At which biaxial strain in the (001) plane does the density of Al3Ga3In2N8 (Pm) come to 5.46 g/cm³, within 0.01 g/cm³? Runs with r2SCAN in VASP were made to find out. The set of settings was fixed in advance at -3, -2, -1 and 0 %, so runs could be made at these values only.

The first run, at -2 %, gave 5.62 g/cm³.

The next setting, 0 %, was chosen on the side indicated by the fact that stretching a crystal usually lowers its density, as the value so far was too high. It gave 5.45 g/cm³. That met the target of 5.46 g/cm³ within the tolerance, so the search stopped.